The aim is to find the strain along [100] under uniaxial stress that brings the mean nearest-neighbour distance of Si2Ge (C2/m) to 2.389 Å, within 0.001 Å. We answer this with optB86b-vdW in VASP. The available settings are limited to 0, +1.2, +2.4 and +3.6 %.

At 0 %, the first calculation yields 2.378 Å.

So far the result is too low. From physics, stretching a crystal usually moves its atoms apart. This points to +2.4 %, and the run gives 2.389 Å. The search therefore ends after two runs, since the result falls within the tolerance.